To identify a crystal with a minimum direct gap of 1.265 eV (tolerance 0.060 eV) among 11 crystals that contain indium, candidates were calculated sequentially with HLE17 in VASP 6.6.1. All calculations used geometries relaxed beforehand with r2SCAN. Candidates and their known mean atomic masses:

```
candidate   structure  mean atomic mass (u)
Al3GaInSb5        R3m                 87.43
AlInSbAs         P3m1                 84.62
GaIn4N5          R-3m                 59.90
Al3GaInP5         R3m                 42.04
AlInAsP          P3m1                 61.92
AlIn2As2P          Cm                 72.91
Sc2GaIn2N5       R-3m                 45.93
Al3GaInN5         R3m                 33.55
InCuSe2         I-42d                 84.08
AlGa2In2P5        R3m                 55.09
Al3GaInAs5        R3m                 64.01
```

For crystals that contain indium, earlier results indicate that a higher mean atomic mass mostly goes with a smaller minimum direct gap. The next candidate is chosen on this basis.

First run: Sc2GaIn2N5, with a minimum direct gap of 1.956 eV. Since the value is above the target, Al3GaInAs5 is chosen next for its higher mean atomic mass of 64.01 u. It yields 0.736 eV. From a straight line through the two most recent results, the target lies at a mean atomic mass of about 56.17 u. The next run is therefore AlGa2In2P5 (mean atomic mass 55.09 u), giving 1.271 eV. This is the required crystal. The search is complete after three runs.